**Searching films that contain zinc for a wanted ionisation energy**

The task is to find, among 8 films that contain zinc, a crystal whose ionisation energy is 5.8 eV within 0.1 eV. The calculations use r2SCAN in VASP 6.6.1. They are done one candidate at a time.

For each candidate, earlier calculations provide the band gap. These values are collected below.

```
candidate	crystal structure	film	band gap (eV)
MgZnSe2(110)	I-42d	8.2 Å	2.93
Zn2TeSe(11-20)	P3m1	8.4 Å	2.41
ZnIn4P4S(11-20)	R3m	4.1 Å	2.05
TiZnO3(0001)	R-3	4.6 Å	3.29
ZnCdHgTe3(010)	Imm2	4.5 Å	1.83
Zn3TeSeS(100)	Imm2	6.1 Å	1.97
ZnSnAs2(110)	I-42d	6.2 Å	0.27
ZnGeN2(11-20)	R3m	4.8 Å	0.78
```

We know something from earlier results. In films that contain zinc, the ionisation energy is mostly higher when the band gap is larger. The search uses this.

The search begins with ZnIn4P4S(11-20), which gives 5.6 eV. We are below the target. We pick a crystal with a larger band gap. That is Zn2TeSe(11-20), with 2.41 eV, and it gives 5.8 eV. This crystal is the one sought. The search took two runs.